Among 9 crystals of space group P2_1/c, we look for a maximum zone-centre phonon frequency without LO shift of 800.6 cm⁻¹, within 8.0 cm⁻¹. One candidate at a time, SevenNet-0+D3(BJ) calculations in SevenNet give the maximum zone-centre phonon frequency without LO shift.

Below, each candidate comes with its known mean atomic mass.

```
candidate  mean atomic mass (u)
La2ZrPbO6                    67
LuScAl2O6                    37
TiSnPb2O6                    68
SrLa2ZrO6                    55
HfTiPb2O6                    74
LaScAl2O6                    33
MgNb2O6                      34
P2Se3                        60
C5Br4                        42
```

Earlier results for crystals of space group P2_1/c show that those with a higher mean atomic mass mostly have a lower maximum zone-centre phonon frequency without LO shift. We use this to guide the choice.

First comes La2ZrPbO6, with a result of 664.5 cm⁻¹. This is too low, so we move to a crystal with a lower mean atomic mass: P2Se3, with 60 u. It gives 343.8 cm⁻¹. P2Se3 moves the result away from the target, which shows the limits of the mean atomic mass as a guide. We need a higher result, so we take MgNb2O6, with a lower mean atomic mass of 34 u. The calculation gives 848.1 cm⁻¹. Fitting a straight line to the last two results gives about 36 u for the mean atomic mass. The closest candidate left is LuScAl2O6 (37 u), which yields 803.1 cm⁻¹. LuScAl2O6 gives 803.1 cm⁻¹ and so meets the target of 800.6 cm⁻¹.